The band gap of ZnCdSeS (Cm) depends on the biaxial strain in the (010) plane, and PBE runs in VASP 6.6.1 are used to find where it reaches 1.149 eV, within 0.010 eV. The set of permitted settings is limited to -3, -1.5, 0, +1.5 and +3 %.

The first run, at 0 %, gives 0.989 eV. The value is below the target, and the direction is not yet known. A second run is made at +1.5 %, giving 0.830 eV. The last two runs define a straight line that meets the target at about -1.5 %. The nearest possible setting, -1.5 %, yields 1.129 eV. The direction was right, the step too small. Continuing to -3 % gives 1.153 eV. The target of 1.149 eV is met within the tolerance after four runs.